A crystal with the target surface energy among films that contain antimony

This entry records a search among 10 films that contain antimony for a surface energy of 0.535 J/m², within 0.010 J/m². I run PET-OMat-S in UPET for one candidate at a time.

For reference, here is the mean nearest-neighbour distance of every candidate from earlier calculations.

| candidate | crystal structure | film | mean nearest-neighbour distance (Å) |
|---|---|---|---|
| Co2SbAsS2(001) | P2_1 | 5.7 Å | 2.263 |
| AlSb(11-20) | wurtzite | 6.5 Å | 2.673 |
| In5SbP4(100) | I-4m2 | 4.3 Å | 2.547 |
| In3SbAs2(11-20) | P3m1 | 8.8 Å | 2.698 |
| GaInSb2(11-20) | P3m1 | 6.8 Å | 2.728 |
| Al4GaSb5(100) | Imm2 | 6.5 Å | 2.686 |
| Al2GaInSb4(010) | Cm | 4.4 Å | 2.670 |
| SrBiSbO6(11-20) | P312 | 5.4 Å | 2.028 |
| AlGa2SbP2(11-20) | P3m1 | 8.0 Å | 2.412 |
| AlIn2Sb3(100) | I-4m2 | 4.5 Å | 2.752 |

In earlier results for films that contain antimony, the mean nearest-neighbour distance and the surface energy mostly move in opposite directions, with a larger mean nearest-neighbour distance usually meaning a lower surface energy. This guides my choice.

My first calculation is for Co2SbAsS2(001). The result is 0.667 J/m². The result is too high. Next is AlGa2SbP2(11-20), whose mean nearest-neighbour distance is larger at 2.412 Å, and it gives 0.531 J/m². This crystal meets the target within the tolerance, and I stopped after two runs.